At which biaxial strain in the (110) plane does the volume per atom of NiSi2 (fluorite) come to 13.038 Å³, within 0.020 Å³? Calculations with PBEsol in VASP are used to answer this. The available settings are limited to 0, +1, +2 and +3 %.

The first run, at +1 %, gives 13.184 Å³. The next run uses 0 % and gives 13.045 Å³. It was chosen because the value so far is too high and stretching a crystal usually gives it more volume. With this result the target of 13.038 Å³ is met within the tolerance, after two runs in total.